Let's find the pressure at which the band gap of MgMoN2 (P6_3/mmc) hits 0.828 eV, within 0.006 eV. We use Quantum ESPRESSO 7.5 with WC for each run. We took the structures as relaxed with PBEsol and did not relax them again. The list of possible settings is short: 0, 4, 8, 12 and 16 GPa. Nothing outside that list can be run.

We begin at 16 GPa, which gives 0.874 eV. Since the first run sat at one end of the range and its value was already too high, there is only one direction left to go. So we move to 12 GPa, which gives 0.844 eV. The linear estimate from the last two runs is about 9.9 GPa. We take 8 GPa, the nearest setting we have, which gives 0.813 eV. The target lies between the results for 8 GPa and 12 GPa, which are neighbouring settings, but neither result is within the tolerance. The closest is 8 GPa, with 0.813 eV. A straight line between the two results reaches 0.828 eV at about 9.9 GPa.

The table below lists every run from this section, in the order we ran them.

| pressure (GPa) | band gap (eV) |
|---|---|
| 16 | 0.874 |
| 12 | 0.844 |
| 8 | 0.813 |